Calculations with LDA in SIESTA seek the biaxial strain in its plane at which the maximum zone-centre phonon frequency without LO shift of Ca2CuBr2O2 (single layer) equals 653.81 cm⁻¹, within 4.00 cm⁻¹. Runs can be made at 0, +0.8, +1.6 and +2.4 % only.

The search starts at 0 %. This gives 676.61 cm⁻¹. A result that is too high at an extreme setting leaves settings on one side only. The search therefore continued with +1.6 %. This run gave 621.54 cm⁻¹. By a linear estimate, the target lies at about +0.66 %. The run is made at +0.8 %, the nearest possible setting. It yields 652.94 cm⁻¹. This is within the tolerance, and the search ended.

The following table summarizes the runs. Their order is the order in which they were made.

| strain (%) | max. phonon at Γ, no LO shift (cm⁻¹) |
|---|---|
| 0 | 676.61 |
| 1.6 | 621.54 |
| 0.8 | 652.94 |